This search asks which of 14 crystals that contain aluminium has a minimum direct gap of 0.8 eV, within 0.1 eV. We calculate the minimum direct gap with BLYP in Quantum ESPRESSO 7.5, one candidate at a time. All structures use geometries that PBE relaxed beforehand.

The following table gives the known mean atomic mass for all candidates.

| candidate | structure | mean atomic mass (u) |
|---|---|---|
| ScAl2InO6 | R3 | 31 |
| ScAlGaInO6 | R3 | 35 |
| Al3SbAs2 | Imm2 | 59 |
| AlGa2BN4 | Cm | 29 |
| AlInP2 | R3m | 51 |
| AlGaO3 | R3c | 29 |
| Al2SbAs | P-4m2 | 63 |
| Li3AlMo2As2O14 | P-1 | 28 |
| Y2AlBN4 | Cm | 34 |
| Sc2AlBiO6 | R3 | 42 |
| InAlN2 | Pmc2_1 | 42 |
| LaAlO3 | cubic perovskite | 43 |
| AlInO3 | R3c | 38 |
| YAlO3 | cubic perovskite | 33 |

Among crystals that contain aluminium, a higher mean atomic mass mostly goes with a smaller minimum direct gap, according to earlier results. The search uses this to pick candidates.

AlGaO3 comes first and gives a minimum direct gap of 3.8 eV. To bring the value down, the next candidate is Al2SbAs, with a higher mean atomic mass of 63 u. It gives 0.8 eV. This crystal meets the target, and the search ends.